A crystal with a chosen density among crystals that contain ruthenium

Using SevenNet-0 in SevenNet, we calculate the density of 12 crystals that contain ruthenium one after another until one reaches 9.8 g/cm³ within 0.2 g/cm³. We list the known mean atomic mass of all candidates below.

```
candidate	mean atomic mass (u)
Ba2ZrRuO6 (P4/mmm)	56
TiNbRu2 (Heusler)	86
PtRuSiGe (Pmc2_1)	99
Al2NiRu (P4/mmm)	53
CuRu (P4/mmm)	82
Al2RuMo5 (P-4m2)	79
CoRu8 (I4/mmm)	96
TaRu (CsCl type)	141
Cu2Ru (I4/mmm)	76
Al4CoNiRu2 (R-3m)	53
Cu3Ru5 (Im-3m)	87
TiNb3Ru4 (P4/mmm)	91
```

The choice follows a trend from earlier results for crystals that contain ruthenium: those with a higher mean atomic mass mostly show a higher density.

For Cu3Ru5, the first candidate, we obtain a density of 10.8 g/cm³. Being above the target, this points to a crystal with a lower mean atomic mass, and Cu2Ru, at 76 u, yields 9.9 g/cm³. This crystal is the one sought, and the search ends.